Goal: a transverse speed of sound of 2.7 km/s, within 0.1 km/s, among 11 crystals of space group Imm2 that contain arsenic. Method: PET-OMat-S in UPET 0.3.1, applied to one candidate after another. We already know the mean atomic mass of every candidate. It is listed below:

| candidate | mean atomic mass (u) |
|---|---|
| Al2GaAsN2 | 37.77 |
| Al3SbAs2 | 58.76 |
| B5Sb3As2 | 56.92 |
| AlGa2SbAs2 | 73.01 |
| AlIn4Sb4As | 104.82 |
| Nb3AsP2 | 69.26 |
| Ga2InSb2As | 95.45 |
| Ga2In3As3P2 | 77.06 |
| AlIn4As4P | 81.69 |
| Al5Ga2InAs2N6 | 38.94 |
| AlIn4AsN4 | 61.72 |

We know something from earlier results. In crystals of space group Imm2 that contain arsenic, the transverse speed of sound is mostly lower when the mean atomic mass is higher. The search uses this. Starting with Ga2In3As3P2, we obtain 2.5 km/s. The last result is too low. So the next candidate has a lower mean atomic mass: Nb3AsP2, at 69.26 u. It gives 3.8 km/s. Drawing a straight line through the last two results gives about 75.86 u for the mean atomic mass. Of those left, AlGa2SbAs2 (73.01 u) is nearest: 2.7 km/s. This is the crystal we wanted. No further candidates are needed.